We looked for a crystal with an electron affinity of 1.879 eV, give or take 0.100 eV, among 10 films with (100) faces. Candidates were calculated one by one with r2SCAN+D3(BJ)-ATM in the unnamed plane-wave code. From earlier calculations, the candidates have the following values of band gap:

| candidate | crystal structure | film | band gap (eV) |
|---|---|---|---|
| Sr3Ca3Ti6S4O14(100) | – | 8 Å, S at the surface | 1.631 |
| ZrSO(100) | P4/nmm | 10.7 Å | 1.866 |
| CsCSN(100) | Pnma | 12.3 Å | 4.875 |
| SrHfO3(100) | Pnma | 8.7 Å | 4.126 |
| Ga2InAs3(100) | Imm2 | 6.1 Å | 0.602 |
| In2AgAsSe2(100) | I-4m2 | 4.3 Å | 0.588 |
| HfO2(100) | P4_2/nmc | 14.4 Å | 4.362 |
| MgH2(100) | rutile | 20.1 Å | 3.888 |
| Li2MgZrO4(100) | I-4m2 | 10.5 Å | 3.587 |
| AgSbS(100) | Pnma | 6.2 Å | 0.566 |

In earlier results for films with (100) faces, the ones with a larger band gap have mostly had a smaller electron affinity. We use this to pick the next candidate.

We start with ZrSO(100), which gives 4.290 eV. Since that is too high, we pick HfO2(100), whose band gap is larger at 4.362 eV. Its result is 1.636 eV. From the last two results, a straight line suggests a band gap of roughly 4.133 eV. We try SrHfO3(100) (4.126 eV), the nearest remaining, and get 1.948 eV. The search ends with SrHfO3(100), at 1.948 eV, which meets the target of 1.879 eV.